The task was to find a crystal with a band gap of 3.419 eV, within 0.200 eV, among 12 crystals of two elements. Calculations used PBE+SOC in Elk, one crystal after another. Before these calculations, the structures were relaxed with r2SCAN. We already had the mean atomic mass of all candidates. Here it is.

```
candidate,structure,mean atomic mass (u)
CsI,CsCl type,130
RbI,rock salt,106
LiCl,rock salt,21
MgO,rock salt,20
PbS,rock salt,120
InCl,rock salt,75
CaS,rock salt,36
RbBr,rock salt,83
CsBr,CsCl type,106
BN,zinc blende,12
CaO,rock salt,28
CsAu,CsCl type,165
```

Among crystals of two elements, a higher mean atomic mass had mostly gone with a smaller band gap in earlier results. We used this to choose.

First came LiCl. Its band gap was 6.412 eV. That was too high. So a crystal with a higher mean atomic mass came next: RbI, with 106 u. It gave 3.539 eV. This was the one. It met the target of 3.419 eV, and the search ended after two runs.